# Finding the biaxial strain in the (0001) plane that gives MgCdGeSnO6 (R3) a target effective hole mass

This page tracks a search for the biaxial strain in the (0001) plane that brings the effective hole mass of MgCdGeSnO6 (R3) to 1.70 mₑ within 0.02 mₑ, with each run done in VASP 6.6.1 at the r2SCAN level. The calculations can only be carried out at -3, -1.5, 0, +1.5 and +3 %, so the answer has to come from among these settings.

A first run at 0 % comes out at 1.96 mₑ. That is above the target. To see which way the value moves, we also ran at +3 % and obtained 2.09 mₑ. The value changed in the wrong direction, so we go to the other side, to -1.5 %, and get 1.83 mₑ. The linear estimate from the last two runs is about -3.8 %. The closest setting we can use is -3 %, which yields 1.70 mₑ. The result is within the tolerance, which completes the search after four runs.